Using PBEsol in VASP 6.6.1, we look for the pressure that brings the basal-plane lattice thermal conductivity at 300 K of SrZn2P2 (P-3m1) to 17.9 W/(m K), within 0.4 W/(m K). The runs can only be made at the following settings: 0, 3, 6 and 12 GPa.

At 0 GPa, the first run gives a value of 10.3 W/(m K). The first run used a setting at one end of the range, and its value came out too low. Only settings on one side remain, so the next run uses 3 GPa. It gives 13.2 W/(m K). A straight line through the last two runs reaches the target at about 7.9 GPa. The nearest available setting is 6 GPa, which gives 15.5 W/(m K). The last two runs define a straight line, which crosses the target at about 9.1 GPa. At 12 GPa, the nearest available setting, the result is 17.9 W/(m K). That is close enough to 17.9 W/(m K), and no further runs are needed.